Here 12 crystals that contain silicon are screened for a minimum direct gap of 1.398 eV, with a tolerance of 0.100 eV, by calculating one candidate after the other with r2SCAN in GPAW 26.7.0. Before these calculations, all structures had been relaxed with PBE.

For all candidates the mean atomic mass is known in advance, as shown in the following table.

| candidate | mean atomic mass (u) |
|---|---|
| HfSi2SnO8 (I-4m2) | 40.11 |
| Si3GeO8 (Cmmm) | 23.74 |
| HfCd2SiN4 (Pc) | 60.93 |
| SiPbC2 (P3m1) | 64.83 |
| SiGeO4 (I4_1md) | 27.45 |
| SiGe (Pmma) | 50.36 |
| NbAlSi2O8 (I-4m2) | 25.34 |
| In2SiGeO7 (Cm) | 40.21 |
| Si3Ge (P3m1) | 39.22 |
| Ru4SiGe3 (R3) | 81.28 |
| MgSiP2 (I-42d) | 28.58 |
| Cd2SiO4 (I4/mmm) | 45.27 |

Among crystals that contain silicon, earlier results indicate that a higher mean atomic mass usually goes with a smaller minimum direct gap. That trend is used to guide the search.

1. First up is In2SiGeO7, with a result of 2.873 eV.
2. The result is too high, so a crystal whose mean atomic mass is higher comes next. That is HfCd2SiN4 (60.93 u), which gives 2.043 eV.
3. Drawing a straight line through the two most recent results suggests a mean atomic mass near 77.03 u, so the next candidate is Ru4SiGe3, with 81.28 u, which yields 0.308 eV.
4. From a straight line through the last two points, the target should lie at a mean atomic mass of around 68.50 u. SiPbC2, at 64.83 u, is the closest of those left and gives 0.797 eV.

Unfortunately this one ends without a hit. Every result so far, read together with the rule that steered the search, points to a mean atomic mass between 60.93 u and 64.83 u, and none of the candidates we haven't tried yet lies in that range. For the record, SiPbC2 came closest to 1.398 eV with 0.797 eV.